# Adjusting biaxial strain in the (0001) plane to reach a chosen Fermi velocity for CoIr2 (CdI2 type)

This search looks for the biaxial strain in the (0001) plane giving CoIr2 (CdI2 type) a Fermi velocity of 4.35 ×10⁵ m/s, with a tolerance of 0.01 ×10⁵ m/s. Each run is a PBEsol calculation in GPAW 26.7.0. Worth bearing in mind that runs are limited to 0, +1, +2 and +3 %.

We begin at 0 %, which gives 4.62 ×10⁵ m/s. Value too high on the first run, at the limit of the range. With only one side left to try, +2 % is the obvious next step. It returns 4.45 ×10⁵ m/s. Drawing a straight line through the last two points puts the target near +3.2 %. We run the nearest available setting, +3 %, and get 4.35 ×10⁵ m/s. That is within the tolerance of the target, so the search stops here after three runs.